Among 15 crystals of space group Cm, the aim is to find one with a Debye temperature of 299.9 K, within 30.0 K. The Debye temperature is calculated with PET-OMat-S in UPET, one candidate at a time. The candidates and their known mean atomic masses are listed below.

| candidate | mean atomic mass (u) |
|---|---|
| NaLiSi4N6 | 18.86 |
| Al2GaB3N6 | 20.01 |
| Nb3Co6NiW3 | 95.58 |
| SiGe8SnC2 | 62.65 |
| Ni7PtSi8 | 51.91 |
| AlB5P2N4 | 16.58 |
| CrFe10W | 66.19 |
| Ti3CrAlN5 | 29.26 |
| Ga3InSb3As | 95.52 |
| Si5Ge8Sn3 | 67.35 |
| Al3As2P | 43.63 |
| MgZn3Se4 | 67.04 |
| Ga5As2P3 | 59.14 |
| SiGe3Sn2 | 80.57 |
| Al4Ga4As3P5 | 47.90 |

Earlier work on crystals of space group Cm links the mean atomic mass to the Debye temperature inversely. Where the mean atomic mass is higher, the Debye temperature mostly falls. This guides the selection.

For the first candidate, Al3As2P, the Debye temperature is 420.6 K.

This result is too high. A crystal with a higher mean atomic mass is taken next. This is Ga5As2P3, with a mean atomic mass of 59.14 u, and it gives 370.3 K.

A linear estimate from the last two results places the target near a mean atomic mass of 80.85 u. The closest remaining candidate is SiGe3Sn2, at 80.57 u. Its result is 288.3 K.

This crystal meets the target of 299.9 K within the tolerance. Three runs were needed in total.